## Selecting from crystals with the Heusler structure by transverse speed of sound

The task is to find a crystal with a transverse speed of sound of 1.01 km/s, within 0.10 km/s, among 15 crystals with the Heusler structure. The transverse speed of sound of each candidate is computed separately with r2SCAN in VASP.

The candidates and their known mean atomic masses:

```
candidate,mean atomic mass (u)
TaAlFe2,79.9
MnCo2Ge,61.4
MnRu2Sn,93.9
TiRu2Sn,92.2
LaCdHg2,163.1
HfRu2Sn,124.8
ZrFe2Sn,80.4
VAlFe2,47.4
GaFeCo2,60.9
TaFe2W,119.1
LaTlHg2,186.1
AlGaCo2,53.6
LaAlHg2,141.8
FeCo2Ge,61.6
NbAlFe2,57.9
```

In earlier results for crystals with the Heusler structure, crystals with a higher mean atomic mass mostly have a lower transverse speed of sound. This rule, which applies to crystals with the Heusler structure, directs the search.

The first candidate is TiRu2Sn. Its transverse speed of sound comes out as 3.47 km/s.

This result is too high. A crystal with a higher mean atomic mass is tried next. That is LaTlHg2, with a mean atomic mass of 186.1 u. It gives 0.98 km/s.

The search therefore ends with this crystal.